Search over biaxial strain in the (0001) plane for Zn6Te2SeS3 (P3m1). Target strain normal to the plane: −0.43 % within 0.10 %. Each run is a PBEsol calculation in VASP 6.6.1. The choice is limited to -1.6, -0.8, +0.8 and +1.6 %. Runs at other settings are not possible.

At −1.6 %, the first calculation gives 1.01 %. A crystal that is stretched in a plane usually gets thinner across it. The value so far is too high. So −0.8 % is tried next. It gives 0.51 %.

The last two points on a straight line give about +0.70 % for the target. The run goes to +0.8 %, the nearest option, and gives −0.44 %. The target was −0.43 %. This result is within the tolerance. No further runs are needed.